# Which thickness of a film with (11-20) faces gives CoPdO2 (R-3m) the wanted mean nearest-neighbour distance

At which thickness of a film with (11-20) faces does the mean nearest-neighbour distance of CoPdO2 (R-3m) reach 1.840 Å, within 0.001 Å? LDA calculations in Quantum ESPRESSO answer this. Calculations are available only at 4.2, 5.6, 7 and 8.4 Å.

A first calculation at 8.4 Å returns 1.868 Å. An extreme setting was tried first and returned a value above the target. The search continues on the one side left, with 7 Å, which gives 1.863 Å. That moved toward the target but fell short, so the search continues to 4.2 Å, which gives 1.841 Å. The value falls within the tolerance, and no further runs are needed.

For reference, the full set of runs follows in chronological order.

| thickness (Å) | mean nearest-neighbour distance (Å) |
|---|---|
| 8.4 | 1.868 |
| 7 | 1.863 |
| 4.2 | 1.841 |